Search over shear strain between [010] and [100] for the mean nearest-neighbour distance of Zr5C2N3 (C2/m)

Target: mean nearest-neighbour distance of 2.289 Å for Zr5C2N3 (C2/m), within 0.002 Å. Setting to vary: shear strain between [010] and [100]. Calculations with PBE in VASP. We can compute at 0, +1.8, +3.6 and +5.4 % and at no other settings.

First calculation at +5.4 % gives 2.258 Å. The first run used the setting at one end of the range. Its value was too low. Only settings on one side are left, so +3.6 % is next. It gives 2.276 Å.

From a straight line through the last two results: about +2.3 %. Nearest setting, +1.8 %, gives 2.289 Å. The result is within the tolerance. The search is finished after three runs.